## Search over strain along [110] under uniaxial stress for a target density in Zn2GaAgSe4 (I-42m)

Sought here is the strain along [110] under uniaxial stress at which Zn2GaAgSe4 (I-42m) attains a density of 5.57 g/cm³, within 0.01 g/cm³, as calculated with r2SCAN+D4 in the unnamed plane-wave code. For this search, the permitted settings are -2.4, -1.2, 0, +1.2 and +2.4 % and no others.

The search begins at +2.4 %, which gives 5.48 g/cm³. So far the value is too low. Since stretching a crystal usually lowers its density, the next setting lies on the side that corrects this, and 0 % gives 5.52 g/cm³.

From a linear estimate through the last two runs, the target lies at about -3.0 %. The closest setting, -2.4 %, gives 5.57 g/cm³. The target of 5.57 g/cm³ is met within the tolerance, and no further runs are needed.